# Thickness of a film with (10-10) faces as a control parameter for the electron affinity of BN (wurtzite)

The target is an electron affinity of 1.276 eV for BN (wurtzite), within 0.030 eV. The corresponding thickness of a film with (10-10) faces is located by a sequence of PBE calculations in VASP 6.6.1. The available runs are restricted to 4.4, 6.6, 8.9 and 11.1 Å, and no intermediate settings can be computed.

Starting at 8.9 Å, the calculation returns 2.586 eV.

As the result is too high and its dependence on the setting is not yet known, a second run follows at 11.1 Å, which yields 2.594 eV.

As the previous step increased the distance from the target, the next run is made at 6.6 Å, on the opposite side, with the result 1.293 eV.

The target, 1.276 eV, is thus reached within the tolerance after three runs.